## Finding the biaxial strain in the (0001) plane that gives InCu2Ag3 (P-6m2) a chosen volume per atom

I tried to determine the biaxial strain in the (0001) plane at which InCu2Ag3 (P-6m2) reaches a volume per atom of 17.21 Å³, allowing a deviation of 0.04 Å³. All runs were done with PET-OMat-S in UPET. Only -1.5, 0, +1.5 and +3 % could be used as settings in my runs.

I began with a run at −1.5 %, which gave 16.69 Å³.

Because stretching a crystal usually gives it more volume, and my value was too low, I tried +1.5 % next and obtained 17.21 Å³. That is close enough to the target of 17.21 Å³, and the search ended after two runs.